Suppose we need a mean nearest-neighbour distance of 2.9973 Å, within 0.0400 Å, and have 13 crystals of space group P-3m1 to choose from. Using PET-OMat-S in UPET, we calculate the mean nearest-neighbour distance of one candidate after another.

We already have the mean atomic mass for all of them, as listed below.

```
candidate,mean atomic mass (u)
GeSn2Se3,91.2
Cs2PtC2,97.0
NiAuSb2,124.8
BaMoP2O8,35.3
Sn2PbS3,90.1
Mg2CdSe3,66.3
Mg2CrMoN4,31.6
Ta2NbCo9,82.1
CuAuSn2,124.5
Ti2CdSiO6,33.2
HfTa,179.7
VCrP2,41.2
NiWP2,76.1
```

Earlier results show a rule for crystals of space group P-3m1: if the mean atomic mass is higher, the mean nearest-neighbour distance is mostly larger too. The choice follows this rule.

The calculation for Ta2NbCo9, the first candidate, gives 2.5721 Å. The result is below the target, so we move to a higher mean atomic mass. The crystal NiAuSb2, at 124.8 u, gives 2.6826 Å. That is too low, so the next crystal should have a higher mean atomic mass: HfTa, with 179.7 u. It gives 3.0191 Å. This is the crystal we were looking for.